Identification of a crystal with a prescribed ionisation energy among films that contain calcium

Among 11 films that contain calcium, the one with an ionisation energy of 6.666 eV, within 0.100 eV, is sought. The ionisation energy is calculated for one candidate at a time with PBE in Quantum ESPRESSO. The following table lists the mean nearest-neighbour distance of the candidates as determined in earlier calculations.

| candidate | crystal structure | film | mean nearest-neighbour distance (Å) |
|---|---|---|---|
| BaCa2F6(010) | Immm | 5.8 Å | 2.3821 |
| CaCd2As2(11-20) | P-3m1 | 8.9 Å | 2.7704 |
| CaSeO3(110) | Pnma | 7.8 Å | 1.8352 |
| K5Ca2Bi3(100) | I4/mmm | 11.3 Å | 3.4345 |
| CaWO4(001) | I4_1/a | 8.6 Å | 1.9039 |
| SrCaBr4(11-20) | R-3m | 10.4 Å | 2.9844 |
| CaHfO2F2(11-20) | R3m | 5.6 Å | 2.0696 |
| CaMg2BiAs(11-20) | – | 10 Å, As at the surface | 2.7834 |
| CaV2O6(110) | C2/m | 6.9 Å | 1.7610 |
| CaZrBi2(11-20) | R-3m | 8.6 Å | 2.9863 |
| CaZrO3(100) | Pnma | 5.8 Å | 2.0514 |

Among films that contain calcium, earlier results indicate that the ionisation energy is mostly lower where the mean nearest-neighbour distance is larger. This trend was used in selecting candidates.

1. A first calculation is performed for CaZrBi2(11-20) and yields an ionisation energy of 3.853 eV.
2. This result is too low, so a crystal with a smaller mean nearest-neighbour distance is taken next: CaHfO2F2(11-20), with a mean nearest-neighbour distance of 2.0696 Å. It gives 7.192 eV.
3. This result is too high, so a crystal with a larger mean nearest-neighbour distance is taken next: CaCd2As2(11-20), with a mean nearest-neighbour distance of 2.7704 Å. It gives 4.255 eV.
4. With the result below the target, BaCa2F6(010) is selected next for its smaller mean nearest-neighbour distance of 2.3821 Å. This yields 7.057 eV.

A mean nearest-neighbour distance between 2.3821 Å and 2.7704 Å is indicated by the search rule together with the results obtained so far. Since no untried candidate has a mean nearest-neighbour distance within these bounds, no further calculations were carried out. The closest result, 7.057 eV, was obtained for BaCa2F6(010).